The pressure is varied until the volume per atom of NbW (CsCl type) lies within 0.040 Å³ of 15.206 Å³. The volume per atom is obtained with LDA in GPAW. Only the settings 0, 4, 8 and 16 GPa are available for calculation.

Run 1 is at 0 GPa and gives 16.081 Å³. The last result was too high. The relevant physical fact is that pressure lowers the volume per atom. Accordingly, 4 GPa was chosen next. This run gave 15.843 Å³.

Drawing a straight line through the last two runs gives about 14.7 GPa. At 16 GPa, the nearest available setting, the result is 15.219 Å³. The deviation from 15.206 Å³ is within the tolerance. In total, the search took three runs.